Searching crystals of space group Cm for a target minimum direct gap

Target: minimum direct gap of 1.11 eV ± 0.07 eV among 10 crystals of space group Cm. Candidates are calculated one by one with r2SCAN in GPAW. Known mean atomic mass of each candidate:

| candidate | mean atomic mass (u) |
|---|---|
| Sn2Pb3Se4S | 120.70 |
| AlGaIn2As4 | 78.25 |
| Mg2ZnCdS4 | 44.33 |
| ZnGe2SnN4 | 48.17 |
| Al3In2As4P | 64.12 |
| InBi3Te5Se | 145.87 |
| NaGaHg2Se3S | 95.36 |
| ZnCd5Se5S | 87.86 |
| Si7Sn9 | 79.06 |
| Al6AsP5 | 32.64 |

Among crystals of space group Cm, a higher mean atomic mass has mostly gone with a smaller minimum direct gap in earlier results. The search uses this to pick candidates.

Run 1, Sn2Pb3Se4S: 0.24 eV. Below target. Next is Si7Sn9, with a lower mean atomic mass of 79.06 u: 0.16 eV. The rule of thumb fails for Si7Sn9: its result moved away from the target. So mean atomic mass is not the only factor. The search goes on. To bring the value up, Al6AsP5 is chosen for its lower mean atomic mass (32.64 u). Result: 2.08 eV. From the last two results on a straight line, the target lies at about 56.09 u in mean atomic mass. The run on ZnGe2SnN4 (48.17 u) gives 1.07 eV. This crystal is the one that was looked for, and the search ends.